# Finding a crystal with a target Debye temperature among crystals of space group R3m that contain carbon

The task is to pick out, from 17 crystals of space group R3m that contain carbon, one that has a Debye temperature of 295 K within 20 K. We calculate the Debye temperature for a single candidate at a time with PET-MAD-S 1.6, run in UPET. The volume per atom of each candidate is already known from earlier calculations, and the table below lists it.

```
candidate  volume per atom (Å³)
VWPC                       12.0
VTlC2                      14.6
NbVSiC                     12.8
TiTa3C3                    12.0
NbAuGeC                    17.8
Si4Ge4PbC                  21.0
TiSiC2                     11.7
Si7Ge3C4                   14.2
Ti4WC2N3                    9.9
Ge9C                       20.7
TiVC                       12.0
Si4GeC5                    10.7
TiWPC                      12.7
GeSn2C                     21.9
ZrNb3WC5                   11.4
HfNbSiC                    14.7
HfTa2WC4                   11.2
```

For crystals of space group R3m that contain carbon, earlier results suggest that a larger volume per atom usually goes together with a lower Debye temperature. This gives us a useful hint about which candidate to try next.

A first calculation for Si7Ge3C4 gives 607 K. Since the result is too high, the next candidate should have a larger volume per atom. Ge9C, at 20.7 Å³, gives 351 K. This is too high, so we next try a crystal with a larger volume per atom: GeSn2C, whose volume per atom is 21.9 Å³. It gives 287 K. GeSn2C meets the target with 287 K, so the search ends after three runs.